From 14 crystals that contain tin, find one with an effective hole mass of 0.433 mₑ, to within 0.070 mₑ. Candidates are calculated singly with PBEsol in Quantum ESPRESSO.

The band gap of each candidate is known from earlier calculations:

| candidate | band gap (eV) |
|---|---|
| Ti2GeSnO8 (P-1) | 1.58 |
| Li2CdSnS4 (Pmn2_1) | 1.93 |
| Tl2SnPbI6 (P4/mmm) | 0.44 |
| SiSn2C3 (Cmc2_1) | 2.24 |
| Si2GeSnO8 (Imm2) | 2.60 |
| Ba2SnPbO6 (I4/m) | 0.37 |
| ScZnAlSnN4 (Pm) | 0.81 |
| TiSi2SnO8 (I-4m2) | 2.84 |
| ZrSnSe2S2 (C2) | 0.91 |
| SnC (zinc blende) | 0.81 |
| SnSiO4 (Pnc2) | 2.44 |
| ZrSi2SnO8 (Immm) | 2.42 |
| SiSn3O8 (C2/m) | 1.37 |
| GeSnS4 (I-4) | 1.98 |

Earlier results for crystals that contain tin show that those with a larger band gap mostly have a larger effective hole mass. This guides the choice of the next candidate.

The search begins with TiSi2SnO8, which gives 1.962 mₑ.

The result lies above the target, so ZrSnSe2S2, whose band gap is smaller at 0.91 eV, is tried. It gives 0.810 mₑ.

To bring the value down, Tl2SnPbI6 is taken next, since its band gap is smaller (0.44 eV). The result is 0.045 mₑ.

Since the value is too low, the search moves to a larger band gap. The choice is ScZnAlSnN4 (0.81 eV), which gives 0.443 mₑ.

Here the crystal meets the target of 0.433 mₑ, and no further candidates need checking.